# Target lattice parameter a of YAlO3 (R32): search over pressure

Runs with PBEsol in VASP 6.6.1 determine at which pressure the lattice parameter a of YAlO3 (R32) comes to 5.3337 Å, within 0.0030 Å. Calculations can be run at 0, 2, 4, 6 and 8 GPa only.

A first run at 2 GPa yields 5.3209 Å. The value so far is too low. Since pressure usually shortens the lattice parameters, the next run uses 0 GPa, which gives 5.3348 Å. The result is within the tolerance, and the search stops. An interpolation between runs gives about 0.16 GPa for exactly 5.3337 Å.